### Searching crystals that contain selenium for a chosen effective hole mass

Task: among 13 crystals that contain selenium, find one whose effective hole mass is 0.223 mₑ, within 0.030 mₑ. The effective hole mass comes from rev-vdW-DF2 calculations in Quantum ESPRESSO, done one at a time. For each candidate, the band gap is already known from previous calculations. The table lists these values.

| candidate | band gap (eV) |
|---|---|
| Ge4Te3Se (Pmc2_1) | 0.5 |
| Sb4Se3S3 (Pmc2_1) | 0.9 |
| SnPbTeSe (Pmn2_1) | 0.6 |
| Y2Se3 (Pnma) | 0.4 |
| Ge4Te2SeS (P2_1/m) | 0.4 |
| WMo3Se4S4 (Pm) | 0.8 |
| W4TeSe6S (Cm) | 0.8 |
| Hg4Se3S (Cm) | 0.7 |
| WMoSe4 (Pmma) | 0.9 |
| Bi6Te3Se2S4 (Cm) | 0.9 |
| Mo2TeSe3 (Imm2) | 0.8 |
| MgPbSe2 (P3m1) | 0.8 |
| In2Sb2SeS (Pm) | 0.8 |

In crystals that contain selenium, as earlier results show, the effective hole mass mostly rises with the band gap: a larger band gap goes with a larger effective hole mass. This guides the search.

1. The first candidate is Ge4Te3Se. Its effective hole mass comes out as 0.111 mₑ.
2. The result is below the target. A crystal with a larger band gap is next, SnPbTeSe at 0.6 eV, and it gives 0.233 mₑ.

The result meets the target value 0.223 mₑ. This crystal is the one sought, found after two runs.